# Which share of Ge replaced by Si gives MgGeN2 (Pna2_1) the wanted band gap

Search log for MgGeN2 (Pna2_1): which share of Ge replaced by Si gives a band gap of 3.20 eV, with a tolerance of 0.06 eV? Each point is a PBE+D3 calculation in CP2K. Before these calculations, all crystal structures had been relaxed with PBEsol. Runs can be done at 0, 25, 50, 75 and 100 % only.

Run 1, at 50 %, comes out at 3.51 eV. That is too high, and one run does not show which way to move, so a second run goes at 100 %. It gives 4.15 eV.

Drawing a straight line through the two latest results puts the target at about 26 %, so 25 % is used as the nearest available setting. Result: 3.22 eV. This meets the tolerance. Search finished.